The maximum zone-centre phonon frequency without LO shift of SiGe (P2_1/m) should come to 478 cm⁻¹ (tolerance 1 cm⁻¹). The biaxial strain in the (001) plane is varied, and each setting is calculated with PBEsol in the unnamed plane-wave code. Calculations are limited to -2, -1, 0, +1 and +2 %.

At 0 % the result is 484 cm⁻¹.

Too high so far, and one run does not show which way to go. A second run at -1 % gives 490 cm⁻¹.

Straight-line estimate: +1.0 %. The run at +1 %, nearest to it, yields 478 cm⁻¹.

Close enough to 478 cm⁻¹. Stopped after three runs.